Which of 8 crystals that contain selenium has a band gap of 0.628 eV, within 0.030 eV? To find out, I calculated the band gap for one candidate at a time. I used PBE+D3 in PySCF. The structures used here come from an earlier relaxation with PBE+D3(BJ).

Each candidate has a known mean atomic mass. These values are given below.

| candidate | structure | mean atomic mass (u) |
|---|---|---|
| Ga2TeSe | P3m1 | 87 |
| In2SeS | P3m1 | 85 |
| As2Se3 | Pnma | 77 |
| Al2Se2BrCl | Pmm2 | 55 |
| Bi8TeSe5 | P2/m | 157 |
| GaSe | P-6m2 | 74 |
| InSe | R3m | 97 |
| Sb2Te2Se | R-3m | 116 |

Earlier results for crystals that contain selenium show a trend. Those with a higher mean atomic mass mostly have a smaller band gap. We use this to guide the choice.

The first crystal to be calculated is Ga2TeSe. It gives 0.288 eV. This is too low. The next choice is Al2Se2BrCl, which has a lower mean atomic mass of 55 u. Its result is 1.204 eV. From the last two results, a straight line points to a mean atomic mass near 75 u. Among those left, GaSe has the closest value, 74 u. The calculation gives 0.736 eV. I drew a straight line through the last two results. It meets the target at a mean atomic mass of roughly 78 u. As2Se3 is nearest to this, with 77 u, and gives 0.574 eV. After four runs, no matching crystal was found. The search rule and the earlier results set the expected mean atomic mass between 74 u and 77 u. However, no untried candidate has a mean atomic mass in this interval. The nearest result belongs to As2Se3, with a value of 0.574 eV.